The task is to find which of 9 crystals of four elements has an effective hole mass of 1.8 mₑ, within 0.1 mₑ. The effective hole mass is calculated for one candidate at a time with WC in SIESTA. Structural relaxation was carried out separately, with PBE, before the present calculations.

The minimum direct gap of each candidate is known from earlier calculations and is listed below.

| candidate | structure | minimum direct gap (eV) |
|---|---|---|
| BaPbSeS | R3m | 1.7 |
| Al2BAsN4 | Pm | 2.4 |
| Zn2CdSeS2 | P3m1 | 0.6 |
| ScGaIn2N4 | P3m1 | 0.8 |
| LuScGa2O6 | P-3m1 | 2.6 |
| Cd2SiSnN4 | Pc | 0.6 |
| MgCd4TeS4 | I-4m2 | 0.7 |
| MgCd2Te2Se | P3m1 | 0.8 |
| Li2TaNbO6 | R-3 | 2.9 |

The choice is guided by a trend seen in earlier results for crystals of four elements: where the minimum direct gap is larger, the effective hole mass is mostly larger as well.

The first calculation, for MgCd2Te2Se, yielded 0.2 mₑ.

As the value is too low, the search moved to a larger minimum direct gap, choosing Li2TaNbO6 (2.9 eV). The calculation gave 1.8 mₑ.

The result matches the target of 1.8 mₑ, so this is the crystal that was looked for. The search took two runs.